Using the unnamed code at the PBE level, I search 12 crystals of four elements for an effective electron mass of 0.21 mₑ, with a tolerance of 0.04 mₑ, calculating one candidate at a time.

The band gap of each candidate is known from earlier calculations and is listed in the table below.

```
candidate           band gap (eV)
ZrHfPb2O6 (Fm-3m)           2.364
LaGdV2O8 (I-4m2)            2.970
HfPbSO2 (P4/mmm)            1.481
Sr2HfPbO6 (Fm-3m)           2.324
Mg3ZnHg2Se6 (P3m1)          0.456
Ba4CaZr5O15 (Cmmm)          3.181
Zn3Cd4HgSe8 (Cm)            0.429
YSc2In2N5 (R3m)             1.262
Mg4Si3SnN8 (P3m1)           0.782
ScAlGa6O12 (P1)             2.505
ScBS2O (Cc)                 2.122
SrCaTi2O6 (Pmm2)            2.077
```

Earlier results for crystals of four elements show that those with a larger band gap mostly have a larger effective electron mass. I use this trend to guide the choice of the next candidate. I start with LaGdV2O8, whose effective electron mass comes out as 1.17 mₑ. Too high. A crystal with a smaller band gap comes next, namely YSc2In2N5 at 1.262 eV, which gives 0.56 mₑ. The result exceeds the target. I therefore choose Mg4Si3SnN8, whose band gap is smaller at 0.782 eV, and obtain 0.23 mₑ. I therefore take this crystal as the one I was looking for, since its result meets the target within the tolerance. In total I made three runs.